Crystals of space group C2/m: which one has the wanted band gap

The question is which of 8 crystals of space group C2/m has a band gap of 1.787 eV, within 0.070 eV. The band gap is calculated with HSE03 in VASP, one candidate at a time. The crystal structures were relaxed with rev-vdW-DF2 before these calculations.

The mean atomic mass is already known for each candidate. It is listed below.

| candidate | mean atomic mass (u) |
|---|---|
| Hf2TiS6 | 66.36 |
| CrCl3 | 39.59 |
| CrPS4 | 35.20 |
| MnPS3 | 36.42 |
| PtSnSe3S | 97.13 |
| TiSn2S6 | 53.07 |
| Zr2TiS6 | 46.96 |
| Ga4Te3Se3 | 89.86 |

Among crystals of space group C2/m, a higher mean atomic mass usually goes with a smaller band gap. The search uses this to pick the next candidate.

First, TiSn2S6 is calculated. It gives 0.780 eV.

The last result is too low. A lower mean atomic mass should help, so CrPS4 (35.20 u) is calculated. It gives 1.791 eV.

CrPS4 gives 1.791 eV, which meets the target.